A volume per atom of 17.9 Å³, to within 0.3 Å³, is sought among 11 crystals of space group C2 that contain fluorine. One candidate at a time is calculated with PBEsol in VASP.

For each candidate, the mean atomic mass is available in advance, as shown below.

```
candidate    mean atomic mass (u)
LiNb2AgN3F3                  40.0
CsRbRe2N4F4                  60.2
GeSn3F8                      48.4
MgZnCo2F10                   28.4
Re2N3F3                      58.9
Nb2Ag2N3F3                   50.1
Sc2In2P3F3                   46.9
Li2Nb2N3F3                   29.9
Sc2In2N3F3                   41.9
Tc2N3F3                      36.6
Sc2In2As3F3                  60.1
```

Earlier results for crystals of space group C2 that contain fluorine show that a higher mean atomic mass mostly goes with a larger volume per atom. This is used to guide the choice of candidates.

The search is begun with GeSn3F8, for which 16.9 Å³ is obtained. Too low a value calls for a higher mean atomic mass, and Nb2Ag2N3F3, with 50.1 u, is calculated next, yielding 12.7 Å³. For Nb2Ag2N3F3, the rule of thumb fails, as the result departs from the target. Other factors besides the mean atomic mass must play a part, and the search proceeds. Since the result is too low, a higher mean atomic mass is required. The candidate CsRbRe2N4F4 (60.2 u) gives 17.8 Å³. The target, 17.9 Å³, is met by this crystal, which is therefore the one sought.